The question is at which pressure the density of MgPbS2 (P3m1) reaches 4.658 g/cm³, within 0.040 g/cm³. We answer it with PBEsol calculations in GPAW. Keep in mind that the calculations are available at 0, 2, 4 and 8 GPa and at no other settings.

We start at 0 GPa. This gives 4.433 g/cm³.

The current value is too low, and pressure raises the density. This points to 4 GPa as the next setting. The run gives 4.824 g/cm³.

Drawing a straight line through the last two results, the target falls at about 2.3 GPa. The nearest setting we can use is 2 GPa. It gives 4.638 g/cm³.

This is acceptably close to the target of 4.658 g/cm³, so the search is complete.